Using LDA in SIESTA 5.4.2, I calculate the density of one candidate at a time, looking among 12 crystals of space group I4/mmm for a value of 5.85 g/cm³ within 0.30 g/cm³.

Known values of the mean atomic mass for the candidates:

```
candidate   mean atomic mass (u)
Ca2CuCl2O2                    35
FeO                           36
CuAuSn                       126
MoSi2                         51
Ba4Bi2O                      140
Ba4As2O                      102
SrAl4                         39
Au2SeO2                      101
NbSi2                         50
Hf2Ti3C2N3                    57
Ba4Sb2O                      116
PbF4                          57
```

For crystals of space group I4/mmm, earlier results show mean atomic mass and density mostly rising together: a higher mean atomic mass usually means a higher density. I pick candidates accordingly. Starting with Ba4As2O, I obtain 5.45 g/cm³. That is too low, so I turn to a crystal with a higher mean atomic mass: Ba4Sb2O, at 116 u. It gives 5.65 g/cm³. The search ends with Ba4Sb2O, at 5.65 g/cm³, after two runs.